We want the pressure at which NaBr (rock salt) has a Debye temperature of 250.4 K, give or take 2.0 K. The runs below use PBEsol in VASP 6.6.1. For this one, runs can be done at 0, 2, 4 and 6 GPa and nowhere in between.

The first run, at 0 GPa, gives 216.3 K. Too low on the first try, and that try was already at one end of the range. So the remaining candidates all lie on one side, and the next run uses 2 GPa, giving 237.5 K. From the last two results, a straight line hits the target at roughly 3.2 GPa. The nearest setting, 4 GPa, gives 251.8 K. That is within the tolerance, so the search stops here.